## Finding the biaxial strain in its plane at which PtSeS (single layer) reaches the wanted band gap

We look for the biaxial strain in its plane at which PtSeS (single layer) has a band gap of 1.353 eV, within 0.009 eV. All runs use PBEsol in FLEUR. All calculations use structures relaxed with PBE. At present, runs can be done only at 0, +1, +2 and +3 %.

The first run, at 0 %, gives 1.400 eV.

Since the first run, at an extreme setting, came out too high, settings on only one side are left. Next: +1 %, giving 1.350 eV. That lies within tolerance of the target of 1.353 eV. The search ends after two runs.